The aim is to find the strain along [001] under uniaxial stress at which ThCr2B6 (Immm) has a mean nearest-neighbour distance of 1.947 Å to within 0.001 Å. Each run is an r2SCAN calculation in the unnamed code. Only -3, -2, -1 and 0 % can be used as settings for the runs.

The search begins at -3 %, with a result of 1.929 Å. The current value is too low. It is known that stretching a crystal usually moves its atoms apart. Accordingly, -1 % comes next and yields 1.947 Å. This meets the target within the tolerance, which ends the search.